Among 14 crystals that contain strontium, we looked for one with an effective hole mass of 2.2 mₑ, allowing 0.1 mₑ, and evaluated the candidates one by one with LAK in VASP 6.6.1.

The table below lists the band gap of each candidate, as known from earlier calculations.

| candidate | structure | band gap (eV) |
|---|---|---|
| Sr3P2O8 | R-3m | 6.49 |
| Sr4MgCdSi4O14 | P-4 | 4.47 |
| Sr2BiSbO6 | C2/m | 2.88 |
| Sr4Se3S | Pm-3m | 2.93 |
| SrZrO3 | R3m | 4.09 |
| SrS | rock salt | 3.15 |
| SrHfSe3 | cubic perovskite | 0.79 |
| Sr4SeS3 | Pm-3m | 3.07 |
| SrPbPBr | Pmm2 | 0.39 |
| SrCa2AsBr3 | P4/mmm | 1.86 |
| SrTiAl2O6 | R32 | 2.04 |
| BaSrZrHfO6 | F-43m | 4.11 |
| Sr3Si2As4 | C2/c | 1.45 |
| Sr2TiO4 | I4/mmm | 2.57 |

The choice is guided by earlier results for crystals that contain strontium, in which a larger band gap mostly came with a larger effective hole mass.

The first candidate is SrCa2AsBr3, whose effective hole mass comes out as 0.4 mₑ. As this falls short of the target, we moved to Sr3P2O8, a crystal with a larger band gap (6.49 eV), which gives 2.2 mₑ. The result falls within the tolerance, so this is the crystal the search was looking for.